The task is to find the biaxial strain in the (0001) plane at which ScAlO3 (R3c) has a band gap of 4.620 eV, within 0.020 eV. Each trial is a PBE calculation in CP2K. The crystal structures had been relaxed beforehand with LDA. The settings at which a run can be made are -1.6, -0.8, 0, +0.8 and +1.6 %, and none besides.

At 0 % the calculation gives 4.827 eV. Since the result is too high and its trend is not yet known, a second calculation is carried out at +0.8 %, giving 4.722 eV. Drawing a straight line through the two most recent results, we expect the target near +1.58 %. We therefore run at +1.6 %, the closest setting to hand, and obtain 4.619 eV. This is within the tolerance, so the search stops here.